# Finding the shear strain between [001] and [010] that gives HfPtSe2S2 (P2/m) the wanted band gap

Which shear strain between [001] and [010] gives HfPtSe2S2 (P2/m) a band gap of 1.145 eV, within 0.005 eV? Calculations with G0W0@PBE in ABINIT settle this. We relax the crystal structures with PBE+D3(BJ) before these calculations. The workflow accepts only 0, +1.12, +2.25 and +3.38 % as settings, so the answer has to come from this list.

The first run, at +1.12 %, gives 1.176 eV. This is too high, and one run does not show which way to go, so we try +2.25 % next. It gives 1.146 eV. With this result inside the tolerance, the search is complete.